Search for the strain along [0001] under uniaxial stress that gives Co3Pd (P-3m1) the wanted mean nearest-neighbour distance

At which strain along [0001] under uniaxial stress does the mean nearest-neighbour distance of Co3Pd (P-3m1) reach 2.5172 Å, within 0.0030 Å? This was determined with MEAM calculations in LAMMPS. Runs are restricted to -3, -1.5, 0, +1.5 and +3 %.

The first run, at 0 %, gives 2.5289 Å. So far the result is too high, and stretching a crystal usually moves its atoms apart. The search therefore moves to -3 %, where the value is 2.5003 Å. A straight line through the last two runs reaches the target at about -1.2 %. The nearest available setting is -1.5 %, which gives 2.5179 Å. That is close enough to 2.5172 Å, and the search concludes after three runs.